Adjustment of biaxial strain in the (110) plane to a target mean nearest-neighbour distance in CrCo2Ge (Heusler)

This section determines, by calculation with PBEsol in VASP, the biaxial strain in the (110) plane that gives CrCo2Ge (Heusler) a mean nearest-neighbour distance of 2.449 Å to within 0.006 Å. At settings other than -4.5, -3, -1.5 and 0 %, no runs could be done.

The first run, at −1.5 %, gives 2.413 Å.
It is known that stretching a crystal usually moves its atoms apart. With the current value too low, the search therefore moves to 0 %, where the result is 2.450 Å.
Since this value satisfies the tolerance, the search terminates after two runs.
By interpolation between the runs, the setting that gives exactly 2.449 Å is about −0.04 %.